Our question concerns FeCoAgPb (F-43m): what pressure brings its mean nearest-neighbour distance to 2.7372 Å, give or take 0.0080 Å? To find out, we run CHGNet 0.3.0 calculations in the chgnet package. Only 0, 3, 6 and 12 GPa are available as settings for the runs, and any answer must be chosen from among them.

The first calculation, at 6 GPa, yields 2.7521 Å.

Our current result is too high, and we know that pressure usually brings the atoms closer together. This tells us which side of the range to search, and the next run, with 12 GPa, gives 2.7127 Å. At this point the search stops without success: the settings 6 GPa and 12 GPa are adjacent, their results bracket the target of 2.7372 Å, and both lie outside the tolerance. The nearest result belongs to 6 GPa and is 2.7521 Å. A straight line through the two points crosses the target near 8.3 GPa.